The aim is to find, among 10 films that contain arsenic, one with an electron affinity of 3.7 eV (tolerance 0.1 eV). Candidates are calculated one by one using rSCAN in GPAW. The calculations use structures previously relaxed with a different method, PBE.

The candidates and their band gaps, as obtained in earlier calculations, are as follows:

```json
[
  {"candidate": "Al3SbAsP(11-20)", "crystal structure": "P3m1", "film": "8.2 Å", "band gap (eV)": 1.179},
  {"candidate": "AlGaAsN(11-20)", "crystal structure": "P3m1", "film": "7.2 Å", "band gap (eV)": 0.723},
  {"candidate": "GaAs(110)", "crystal structure": "zinc blende", "film": "10.2 Å", "band gap (eV)": 1.119},
  {"candidate": "Ga2AsN(11-20)", "crystal structure": "P3m1", "film": "7.3 Å", "band gap (eV)": 0.751},
  {"candidate": "Al2GaAs2P(100)", "crystal structure": "I-4m2", "film": "8.0 Å", "band gap (eV)": 1.427},
  {"candidate": "AlGa2As3(100)", "crystal structure": "Imm2", "film": "4.1 Å", "band gap (eV)": 2.012},
  {"candidate": "GaIn2As2P(100)", "crystal structure": "I-4m2", "film": "8.4 Å", "band gap (eV)": 1.183},
  {"candidate": "Ga3AsP2(11-20)", "crystal structure": "P3m1", "film": "7.9 Å", "band gap (eV)": 1.476},
  {"candidate": "Ga3Sb2As(110)", "crystal structure": "–", "film": "13 Å, As at the surface", "band gap (eV)": 0.629},
  {"candidate": "AlIn2As2P(010)", "crystal structure": "Cm", "film": "8.4 Å", "band gap (eV)": 1.574}
]
```

Earlier results for films that contain arsenic show that those with a larger band gap mostly have a smaller electron affinity, and this guided the choice of candidates.

Starting with AlIn2As2P(010), the calculated electron affinity is 3.9 eV. As the result exceeds the target, the next candidate has a larger band gap. AlGa2As3(100) (2.012 eV) yields 3.7 eV. As this is close enough to the target of 3.7 eV, no further crystals were examined.